Target: a formation energy of -0.69 eV/atom, tolerance 0.03 eV/atom, among 10 crystals that contain zinc. The calculations use PBE in GPAW and treat one candidate at a time.

The mean atomic mass of each candidate, known beforehand, appears below.

| candidate | mean atomic mass (u) |
|---|---|
| Zn5CdSeS5 (P3m1) | 57 |
| Mg2Zn2H5F3 (Cm) | 20 |
| MgZn5As4 (P-42m) | 65 |
| ZnCd2Te2Se (I-4m2) | 104 |
| Mg4Zn4TeSe7 (Pm) | 65 |
| Zn4TeS3 (Amm2) | 61 |
| ZnGeO3 (R32) | 37 |
| Zn2NiPt3 (C2/m) | 129 |
| MgZnCl4 (I4_1/amd) | 39 |
| Zn3BeTe4 (Cc) | 89 |

The choice follows a trend seen in earlier results for crystals that contain zinc. Those with a higher mean atomic mass mostly have a higher formation energy. The search begins with MgZnCl4, whose formation energy is -1.13 eV/atom. The result falls short of the target. We move to a higher mean atomic mass and pick MgZn5As4 (65 u), which gives -0.06 eV/atom. The linear estimate from the last two results is a mean atomic mass of about 50 u. The nearest remaining candidate is Zn5CdSeS5, at 57 u, which gives -0.76 eV/atom. A straight line through the last two results puts the target at a mean atomic mass of about 58 u. Of the remaining candidates, Zn4TeS3 comes closest (61 u) and gives -0.68 eV/atom. This crystal is the one the search looks for, and the search ends after four runs.